At what share of In replaced by Al does the lattice parameter a of GaInN2 (R-3m) reach 5.1161 Å, to within 0.0200 Å? In this example we answer that question with PBE calculations in Quantum ESPRESSO 7.5. Only the following settings are available for the runs: 0, 33.3, 66.7 and 100 %.

We begin at 33.3 %, which gives 5.3854 Å. The value is too high, but with only one run we do not yet know which direction to take. A second run at 0 % gives 5.4889 Å. That was the wrong direction, so the next run is at 66.7 %, on the opposite side. The result is 5.2587 Å. We moved in the right direction, but not by enough. The next run is further on, at 100 %, and gives 5.1128 Å. The result is close enough to the target value of 5.1161 Å, so no further runs are needed.